Search among 11 crystals of space group R3m for a maximum zone-centre phonon frequency without LO shift of 172 cm⁻¹, within 20 cm⁻¹. Each candidate is calculated separately with PET-OMAD-S, using UPET. From earlier calculations, the volume per atom of every candidate is known. The values are:

| candidate | volume per atom (Å³) |
|---|---|
| CdSnSb2 | 34.259 |
| TaVMoC2 | 11.246 |
| Ga4In3As5N2 | 21.324 |
| Mg4Te2SeS | 28.563 |
| GaBSbP | 18.884 |
| HgCdSe2 | 28.464 |
| HfWSiC | 13.981 |
| Zn4CdSe4S | 22.790 |
| GaSbAsP | 26.596 |
| Hf3Ge5Sn2 | 27.810 |
| Al2GaIn2As5 | 24.959 |

Among crystals of space group R3m, a larger volume per atom has mostly gone with a lower maximum zone-centre phonon frequency without LO shift in earlier results. The search uses this as a guide.

HfWSiC is calculated first and gives 655 cm⁻¹.

To lower the result, Mg4Te2SeS is taken next, with a larger volume per atom of 28.563 Å³. It gives 348 cm⁻¹.

Too high, so a larger volume per atom is chosen: CdSnSb2, at 34.259 Å³. Result: 186 cm⁻¹.

This crystal meets the target 172 cm⁻¹ within the tolerance, so it is the one sought. The search ends after three runs.